What biaxial strain in the (100) plane gives NbAlO4 (Pnc2) the maximum zone-centre phonon frequency without LO shift we want?

The aim is to find the biaxial strain in the (100) plane that gives NbAlO4 (Pnc2) a maximum zone-centre phonon frequency without LO shift of 887 cm⁻¹, within 2 cm⁻¹. This is worked out with a series of calculations using PBEsol in the unnamed plane-wave code. The choice is limited to the settings that can actually be calculated, namely -2.25, -1.5, -0.75 and 0 %.

At 0 %, the first calculation comes out at 865 cm⁻¹. The opening run sat at one end of the range of settings, and its value was too low. With only one direction left to explore, we move to -0.75 %, which produces 876 cm⁻¹. A linear estimate from the last two runs points to about -1.50 %. The nearest setting we can use is -1.5 %, and it gives 887 cm⁻¹. This is close enough to the target of 887 cm⁻¹, and the search stops.